### Finding the strain along [0001] under uniaxial stress that gave Ta4NbC5 (R-3m) a set volume per atom

The question was at which strain along [0001] under uniaxial stress the volume per atom of Ta4NbC5 (R-3m) came to 11.27 Å³, within 0.01 Å³. This was answered by SevenNet-0 calculations in SevenNet. We could run the calculations at -3, -2, -1 and 0 %, and at no other settings.

The first run, at 0 %, gave 11.30 Å³. So far the result was too high. It is known that stretching a crystal usually gives it more volume. On that basis -2 % was chosen next. It gave 11.24 Å³. Fitting a straight line to the last two runs gave about -1.0 %. The closest setting on hand, -1 %, was run next and gave 11.27 Å³. The result lay within the tolerance, so the search stopped there.

The full list of runs, in order of execution, is given below.

| strain (%) | volume per atom (Å³) |
|---|---|
| 0 | 11.30 |
| -2 | 11.24 |
| -1 | 11.27 |